A wanted minimum direct gap among crystals that contain cadmium

Target: a minimum direct gap of 1.08 eV, within 0.10 eV. Candidates: 13 crystals that contain cadmium. I calculate them one by one with GLLB-SC, in GPAW. Structural relaxation was done separately, with r2SCAN.

The table gives the known mean atomic mass of every candidate.

| candidate | mean atomic mass (u) |
|---|---|
| CsCdF3 (cubic perovskite) | 60.46 |
| ZnCdSeS (Pmc2_1) | 72.21 |
| ZnCd5Te6 (P3m1) | 116.09 |
| Cd3TeSeS (Imm2) | 95.98 |
| ZnCdSe2 (P3m1) | 83.93 |
| Ba2CdS3 (Pnma) | 80.54 |
| MgCdSeS (P3m1) | 61.94 |
| CdHgS2 (Cm) | 94.28 |
| CdP2 (I4_122) | 58.12 |
| BaSrCd4As4 (P-3m1) | 97.43 |
| MgCdSe2 (P-6m2) | 73.66 |
| MgCdS2 (P3m1) | 50.21 |
| CdCu2GeS4 (Pmn2_1) | 55.05 |

Earlier results for crystals that contain cadmium show that those with a higher mean atomic mass mostly have a smaller minimum direct gap. I use this to choose candidates.

The first calculation, for ZnCdSe2, gives 1.51 eV. The result is above the target, so the next pick has a higher mean atomic mass. That is CdHgS2, with 94.28 u, and it gives 1.10 eV. That matches 1.08 eV, so the search ends here.